# The biaxial strain in the (001) plane required for a chosen minimum optical phonon frequency in SrF2 (fluorite)

At which biaxial strain in the (001) plane does the minimum optical phonon frequency of SrF2 (fluorite) come to 222.58 cm⁻¹, to within 0.70 cm⁻¹? We answer this question with PBEsol calculations in Quantum ESPRESSO. The admissible settings for a run are -2.25, -1.5, -0.75 and 0 %. No other values can be treated.

The first run, at -2.25 %, gives 227.14 cm⁻¹. The first run was made at the extreme setting, and the value obtained is too high. Only settings on one side remain, so -0.75 % is taken next. It gives 218.18 cm⁻¹. A straight line through the last two runs reaches the target at about -1.49 %. The nearest available setting is -1.5 %, which gives 222.75 cm⁻¹. This agrees with the target within the tolerance, and the search concludes.